Which of the crystals of four elements has the wanted mean nearest-neighbour distance

The question was which of 10 crystals of four elements had a mean nearest-neighbour distance of 2.7034 Å, within 0.0300 Å. We calculated the mean nearest-neighbour distance one candidate at a time, with r2SCAN in VASP 6.6.1.

Each candidate came with a known mean atomic mass, shown below.

| candidate | structure | mean atomic mass (u) |
|---|---|---|
| Ta6AlSnC4 | P-6m2 | 106.6 |
| InCu2Au2Sb | I4mm | 126.3 |
| AlCd2AgSe4 | Amm2 | 84.4 |
| LaNb2AlO8 | Cm | 40.0 |
| ZrPtSn2Se8 | C2/m | 96.3 |
| HfTiTa2Si4 | Pmm2 | 87.6 |
| VRuCN | P3m1 | 44.5 |
| AlGa2InO6 | R3 | 37.7 |
| MgSnSeC | Amm2 | 58.5 |
| AlCoCuIr | P3m1 | 85.4 |

Among crystals of four elements, a higher mean atomic mass had mostly gone with a larger mean nearest-neighbour distance in earlier results. We used this to choose. A first calculation on AlGa2InO6 gave a mean nearest-neighbour distance of 1.9297 Å. Too low. The next candidate needed a higher mean atomic mass. Ta6AlSnC4 had 106.6 u and gave 2.3161 Å. The value fell short, so we moved to a higher mean atomic mass. InCu2Au2Sb, at 126.3 u, gave 2.6970 Å. This was the one. It met the target of 2.7034 Å, and the search ended after three runs.